Finding the biaxial strain in the (001) plane at which ScAl (CsCl type) reaches a target strain normal to the plane

For ScAl (CsCl type), we look for the biaxial strain in the (001) plane that gives a strain normal to the plane of 1.8 % within 0.4 %. Each run is a calculation with PBEsol in Quantum ESPRESSO. Only the settings -2.4, -1.2, +1.2 and +2.4 % can be used in the calculations.

The first run, at −2.4 %, gives 4.2 %. The value obtained so far is too high. Since a crystal that is stretched in a plane usually gets thinner across it, the next run uses +1.2 %, which gives −1.7 %. The last two runs suggest, by a linear estimate, a setting of about −0.9 %. The closest one available is −1.2 %, and it yields 1.9 %. The result falls within the tolerance, and the search stops after three runs.